For Cs2GeSnBr6 (P4/m) we seek the biaxial strain in the (100) plane that brings its band gap to 0.30 eV, allowing a tolerance of 0.01 eV. The calculations are run with PBEsol in VASP. The settings at which a run can be made are 0, +0.8, +1.6 and +2.4 %, and none besides.

We begin at 0 % and obtain 0.21 eV.

With the first run made at a limit of the range and its value too low, settings on only one side are left for consideration. +0.8 % is selected next. The result is 0.24 eV.

From a linear estimate, about +2.40 % should hit the target. The closest available setting is +2.4 %, and its result is 0.30 eV.

This meets the target of 0.30 eV within the tolerance, and the search ends after three runs.